Search over biaxial strain in the (0001) plane for a given volume per atom of Si3C2 (R3m)

This search determines the biaxial strain in the (0001) plane that gives Si3C2 (R3m) a volume per atom of 11.71 Å³ within 0.04 Å³. Each run is a rev-vdW-DF2 calculation in VASP. No runs can be made at settings other than -4.5, -3, -1.5 and 0 %.

At 0 %, the first calculation gives 11.94 Å³. So far the result is too high. It is known that stretching a crystal usually gives it more volume. This points to −1.5 % as the next setting, and it gives 11.69 Å³. This meets the target within the tolerance. The search ends after two runs.